### Band gap of WMo3O12 (Pm) as a function of biaxial strain in the (001) plane

The biaxial strain in the (001) plane required for WMo3O12 (Pm) to have a band gap of 3.37 eV, within a tolerance of 0.04 eV, is found through a series of B3LYP calculations in the unnamed code. Before these calculations, the structures had been relaxed using rVV10. Runs can be carried out at -2.4, -1.2, 0, +1.2 and +2.4 %, and at no other setting.

The search begins at 0 %, where the result is 2.97 eV. The value is below the target, but one result cannot show how the setting should change. A second run at -1.2 % gives 2.75 eV. The last two runs, joined by a straight line, point to roughly +2.2 %. At +2.4 %, the closest setting that can be used, the result is 3.36 eV. The result therefore matches the target of 3.37 eV within the tolerance, and no further runs are needed.